My target is a volume per atom of 14.337 Å³ for WO3 (P4/nmm), with a tolerance of 0.010 Å³. I vary the strain along [110] under uniaxial stress and calculate each setting with PBE in CP2K. My runs are restricted to 0, +1, +2 and +3 %.

At 0 % I get 14.085 Å³. The value so far was too low. Since stretching a crystal usually gives it more volume, I moved to +1 %, on the side this points to, and obtained 14.169 Å³. Fitting a line to the last two runs puts the target at about +3.0 %, so I went to +3 % as the nearest setting. It gives 14.339 Å³. This meets the target within the tolerance, so I concluded the search after three runs.